We search 11 films that contain sulfur for an ionisation energy of 6.92 eV, allowing 0.04 eV. The ionisation energy of each candidate is computed separately with PBE0@PBE in GPAW. The crystal structures had been relaxed with PBE before these calculations. Known values of the band gap, from earlier calculations, are as follows:

```
candidate        crystal structure                    film  band gap (eV)
CdHgS2(11-20)                  R3m                  10.5 Å          2.425
CdPbSeS(11-20)                 R3m                   4.2 Å          3.408
CdS(11-20)                wurtzite                   6.3 Å          3.598
MgZnSeS(11-20)                P3m1                  12.1 Å          4.047
Ge4Se5S3(100)                   C2                  15.3 Å          2.988
SnS(110)                      Pnma                   5.7 Å          2.125
Cd3Te2S(10-10)                   –  12 Å, S at the surface          2.313
Al2SeS(100)                 Pmn2_1                   7.5 Å          2.999
CdZnS2(11-20)                  R3m                   6.0 Å          3.731
Na2Bi2TeS3(010)                 Cm                   8.3 Å          2.937
AlAgSeS(010)                    Cc                   8.3 Å          3.490
```

Candidates are chosen using a trend seen in earlier results for films that contain sulfur. Those with a larger band gap mostly show a higher ionisation energy. The first result, for SnS(110), is 6.05 eV. This is too low, so the next candidate has a larger band gap: CdPbSeS(11-20), with 3.408 eV. It gives 6.23 eV. The result falls short of the target. We move to a larger band gap and take MgZnSeS(11-20) (4.047 eV), which yields 7.12 eV. From the last two results, a linear estimate points to a band gap of roughly 3.903 eV. Among those left, CdZnS2(11-20) is closest with 3.731 eV. It returns 7.09 eV. The result exceeds the target. We move to a smaller band gap and take AlAgSeS(010) (3.490 eV), which yields 6.91 eV. With this, the crystal that was looked for is found.